Our task concerns MgTiO3 (R-3). We look for the pressure at which its minimum direct gap is 3.663 eV, within 0.005 eV. The calculations use PBEsol and run in VASP. Only the following settings can be chosen for a run: 0, 2.5, 5 and 10 GPa.

At 0 GPa, the first calculation yields 3.609 eV. A result that is too low at the outermost setting leaves only one direction open. The subsequent run therefore used 2.5 GPa, for which the value was 3.636 eV.

Draw a straight line through the last two runs. It reaches the target at about 5.0 GPa. The nearest available setting is 5 GPa, which gives 3.660 eV. This result is within the tolerance. No more runs are needed.